Using VASP 6.6.1 at the r2SCAN level, we search for the pressure at which the band gap of Mg4Zn3O7 (R-3m) equals 3.17 eV within 0.01 eV. The set of settings at which runs were possible comprises 0, 2, 4 and 8 GPa and no others.

An initial calculation at 4 GPa yields 3.23 eV. The result exceeds the target. As the direction of the dependence is not yet known, a further run at 2 GPa is performed, yielding 3.17 eV. This value lies within the tolerance, and the search therefore ends after two runs.